We look for the share of In replaced by Al at which the longitudinal speed of sound of In2SbP (Cm) reaches 4.25 km/s within 0.05 km/s, and answer this with PET-MAD-S 1.6 calculations in UPET. The available settings are 0, 25, 50 and 75 %, and no others.

A first calculation at 50 % gives 4.62 km/s. This lies above the target, and a single run does not show which way to go, so we make a second run at 25 %, which gives 4.28 km/s. This lies within the tolerance of the target, so the search ends.